For Na2S (antifluorite) I looked for the biaxial strain in the (001) plane that gives a volume per atom of 23.000 Å³, accepting a deviation of up to 0.050 Å³. The calculations were done with PBE in GPAW. I can run the calculation at -1.6, -0.8, 0, +0.8 and +1.6 % and at no other setting.

My first setting was 0 %, which gives 23.535 Å³.
It is known that stretching a crystal usually gives it more volume. The value I have is too high, so I stepped to -0.8 % on the appropriate side and obtained 23.269 Å³.
From the last two runs, a linear estimate points to about -1.61 %, so I chose -1.6 % as the nearest available setting. It gives 23.006 Å³.
That meets the target within tolerance. I ended the search after three runs.